The aim of this search is to find the biaxial strain in the (100) plane at which the volume per atom of LiSb2 (Cmcm) reaches 23.48 Å³, within 0.02 Å³. The question is answered with PBEsol calculations in VASP. For this question, the available settings are -0.75, 0, +0.75 and +1.5 %. Runs at any setting in between cannot be made.

The search begins at 0 %, where the result is 23.58 Å³.
Stretching a crystal usually gives it more volume, as is known from physics. With the current value too high, this fixes the side on which the next setting lies, and -0.75 % was therefore run. Its result was 23.49 Å³.
This is within the tolerance, and the search ends here after two runs.